Matching a required effective electron mass within crystals that contain fluorine

This section searches 11 crystals that contain fluorine for an effective electron mass of 0.780 mₑ ± 0.040 mₑ. Calculations use PBE in GPAW 26.7.0, one candidate at a time. The calculations use structures previously relaxed with PBEsol. Table: band gap per candidate, from earlier calculations.

```
candidate                  band gap (eV)
Au4AsF (P-43m)                     0.295
Au4PF (P-43m)                      0.547
CsSnF3 (cubic perovskite)          1.429
PbF2 (P4_12_12)                    4.169
LiPF6 (R-3)                        7.738
CsSrF3 (cubic perovskite)          6.471
LiAlPF (P6_3mc)                    1.699
K2SnF6 (P-3)                       5.420
LiSbF6 (R-3)                       4.914
NiF2 (rutile)                      1.342
MgCdH3F (Amm2)                     1.956
```

Among crystals that contain fluorine, a larger band gap has mostly gone with a larger effective electron mass in earlier results, and the search uses this.

For Au4PF, the first candidate, the calculation gives 0.186 mₑ.

Since the value is below the target, PbF2 is chosen for its larger band gap (4.169 eV). Result: 0.733 mₑ.

Linear estimate from the last two results: band gap ≈ 4.480 eV. Nearest remaining candidate: LiSbF6 (4.914 eV), result 1.021 mₑ.

The search ended without a match. Based on the results so far and the rule that guided the search, the wanted crystal should have a band gap between 4.169 eV and 4.914 eV. None of the untried candidates lies in that range. The closest result was that of PbF2, at 0.733 mₑ.